Adjusting biaxial strain in the (001) plane to reach a target density in ZrTi2Mo2N5 (C2/m)

The aim is to find the biaxial strain in the (001) plane that brings the density of ZrTi2Mo2N5 (C2/m) to 7.294 g/cm³, to within 0.020 g/cm³. Each run is a calculation with PBE in VASP. Calculations are available only at -3, -2, -1 and 0 %.

The calculation at 0 %, the first in the series, gives 7.145 g/cm³. The value found up to this point is too low. Stretching a crystal usually lowers its density, so the search moves to -1 %, where the result is 7.237 g/cm³.

By a linear estimate from the last two runs, the target lies at about -1.6 %. The closest setting that can be used is -2 %, and it gives 7.331 g/cm³. Since -2 % and -1 % are neighbouring settings whose results bracket the target of 7.294 g/cm³, and neither is within the tolerance, no setting fits. The best available is -2 %, giving 7.331 g/cm³. Joining the two results by a straight line suggests about -1.6 %.